# ZnAg2SiS4 (I-4): finding the biaxial strain in the (001) plane that gives a chosen density

I looked for the biaxial strain in the (001) plane at which the density of ZnAg2SiS4 (I-4) hits 4.64 g/cm³ (tolerance 0.01 g/cm³), using PBEsol in VASP. Runs are only available at -4.5, -3, -1.5 and 0 %.

A first run at -3 % gives 4.59 g/cm³.

The value is too low, and since stretching a crystal usually lowers its density, the next run uses -4.5 %. It gives 4.64 g/cm³. This is within the tolerance, and the search is done.